Selecting from fluorine-doped crystals by their gaps between filled and empty levels

The target is a gap between filled and empty levels of 2.510 eV, with a tolerance of 0.100 eV, and the candidates are 13 fluorine-doped crystals. Their gap between filled and empty levels is calculated one by one with HSE06 in the unnamed code. The following table collects the distance to the site's neighbours of every candidate, taken from earlier calculations.

```
candidate,crystal structure,defect,mean distance to neighbours (Å)
Hf3N4,I-43d,"F-doped, cell of 28 atoms",2.551
Ba2LaRuO6,P-1,"F-doped, cell of 40 atoms",2.153
Zn2BiSbO6,R-3,"F-doped, cell of 30 atoms",2.246
KNbO3,Amm2,"F-doped, cell of 40 atoms",2.236
BaSi2,Pnma,"F-doped, cell of 24 atoms",2.574
MgSiN2,Pna2_1,"F-doped, cell of 32 atoms",1.874
InAgSe2O8,C2/m,"F-doped, cell of 48 atoms",1.938
SrTiO3,I4/mcm,"F-doped, cell of 40 atoms",2.111
Ba2LaTaO6,R-3,"F-doped, cell of 30 atoms",2.287
CuPN2,I-42d,"F-doped, cell of 32 atoms",1.913
SrRuTeO6,P312,"F-doped, cell of 27 atoms",2.198
ZnGeN2,Pna2_1,"F-doped, cell of 32 atoms",2.217
Mg2V2O7,C2/m,"F-doped, cell of 33 atoms",1.954
```

Earlier results for fluorine-doped crystals indicate that a larger distance to the site's neighbours mostly goes together with a smaller gap between filled and empty levels. The choice of candidates was based on this. The search begins with F-doped MgSiN2, for which the calculation gives 3.901 eV. The value exceeds the target, and the search therefore moves to a larger distance to the site's neighbours. For F-doped SrTiO3, with a distance to the site's neighbours of 2.111 Å, the result is 0.000 eV. A straight line through the last two results puts the target at a distance to the site's neighbours of about 1.959 Å. Of the remaining candidates, F-doped Mg2V2O7 comes nearest, with 1.954 Å, and it gives 2.556 eV. This value meets the target within the tolerance, so this crystal is the one being looked for.